The goal is a Young's modulus of 76 GPa, within 9 GPa, among 11 crystals of three elements. We calculate candidates one by one with PBE in VASP.

For each candidate, we already know the volume per atom from previous calculations. The table collects these values.

```
candidate          volume per atom (Å³)
Fe2Ni9Pt (P-3m1)                  11.51
Zn3Ga2O6 (R3m)                    11.60
Zn3Se2S (I-4m2)                   22.41
Li2PtC2 (P-3m1)                   13.62
ZrVC2 (P4/mmm)                    11.14
Al4AsP3 (P-4m2)                   21.50
GaIn2Sb3 (Imm2)                   34.25
Ga2CO (P3m1)                      12.83
TiVGe2 (Pmm2)                     15.40
TaWMo2 (Heusler)                  16.39
Ti2PtMo (Heusler)                 15.51
```

We choose candidates using a trend from earlier results for crystals of three elements: where the volume per atom is larger, the Young's modulus is mostly lower.

1. For Ga2CO, the first candidate, we get 151 GPa.
2. We need a lower result, so we take TaWMo2, with a larger volume per atom of 16.39 Å³. The calculation gives 297 GPa.
3. TaWMo2 moves the result away from the target, which shows the limits of the volume per atom as a guide. Since the value is too high, we try GaIn2Sb3, which has a larger volume per atom (34.25 Å³). It gives 55 GPa.
4. We need a higher result, so we take Zn3Se2S, with a smaller volume per atom of 22.41 Å³. The calculation gives 75 GPa.

That makes this crystal the one we want, and we stop here.